This search covers 12 crystals of four elements. The goal is a volume per atom of 18.2 Å³, within 1.0 Å³. Each candidate is calculated in turn with PBEsol in VASP.

The mean atomic mass is already known for each candidate. It is listed below.

| candidate | mean atomic mass (u) |
|---|---|
| In2Ni6CuAu3 (Pmm2) | 103 |
| CoPdRuSi6 (Imm2) | 48 |
| Fe2CoNiB4 (Pmm2) | 34 |
| Cs2AuAsF6 (Fm-3m) | 65 |
| Zn2InCuS4 (I-42m) | 55 |
| Mg2Pb2Te3Se (Fmm2) | 116 |
| Zr2HfNb2N5 (I4mm) | 62 |
| Eu4Te2SeS (P4/mmm) | 122 |
| In6Sb2AsP3 (Pm) | 92 |
| MgHf4Al6Au (C2/m) | 91 |
| MnInCdCu (P4mm) | 86 |
| SiGeSnSe6 (P2) | 77 |

Earlier results for crystals of four elements show a trend. Those with a higher mean atomic mass mostly have a larger volume per atom. This trend guides the choice of candidates.

The first candidate is Mg2Pb2Te3Se. Its volume per atom comes out as 37.4 Å³. This lies above the target. Next is Zr2HfNb2N5, whose mean atomic mass is lower, at 62 u. Its result is 11.2 Å³. A straight line through the last two results puts the target at a mean atomic mass of about 76 u. Of the crystals left, SiGeSnSe6 comes nearest, with 77 u. It gives 35.3 Å³. By a straight line through the last two results, the target lies near a mean atomic mass of 66 u. The next candidate is Cs2AuAsF6, with 65 u. It gives 18.4 Å³. Cs2AuAsF6 gives 18.4 Å³, which meets the target.